I want to know at which biaxial strain in the (0001) plane the volume per atom of SiGe15 (P3m1) comes to 23.99 Å³, within 0.09 Å³. To find out, I run PBE calculations in GPAW. The settings at which I am able to carry out runs are -2.4, -1.2, 0, +1.2 and +2.4 %.

My first run is at 0 %. The result is 23.72 Å³.

My result is too low at this point. Since stretching a crystal usually gives it more volume, the next setting should be +1.2 %. It gives 24.18 Å³.

Between the neighbouring settings 0 % and +1.2 % the result passes 23.99 Å³, but neither of them comes within the tolerance. Of the two, +1.2 % is closer, giving 24.18 Å³. If I draw a straight line between them, it meets the target at roughly +0.7 %.